Search over pressure for a wanted band gap of HgPI2N (Amm2)

At which pressure does the band gap of HgPI2N (Amm2) come to 1.27 eV, within 0.03 eV? Calculations with GLLB-SC, run in GPAW 26.7.0, are used to settle this. The geometries entering the workflow had already been relaxed using rev-vdW-DF2, not the method of the property calculations. Runs are possible only at the following settings: 0, 1, 3 and 4 GPa.

The first run, at 1 GPa, gives 1.59 eV. As the result is too high and the direction of change is not yet known, the workflow tries 3 GPa next and obtains 1.27 eV. This meets the target within the allowed tolerance, and the search ends with two runs in total.